### Finding the volume per atom that gives C (bcc) a target pressure

Here we search for the volume per atom that brings the pressure of C (bcc) to -6.3 GPa within 2.0 GPa, using revPBE in the unnamed plane-wave code. We can only run the calculation at the following settings: 6.251, 6.523, 7.067, 7.338 and 7.61 Å³.

We begin with 7.61 Å³, which gives -15.3 GPa.

So far the result is too low. We know that a smaller volume means a higher pressure, and this tells us which side to move to. The next setting is 7.338 Å³, and it gives -11.4 GPa.

Fitting a straight line through the last two results gives about 6.98 Å³. The next run is at 7.067 Å³, as close as we can get, and it gives -6.6 GPa.

This matches the target of -6.3 GPa within the tolerance, so the search stops after three runs.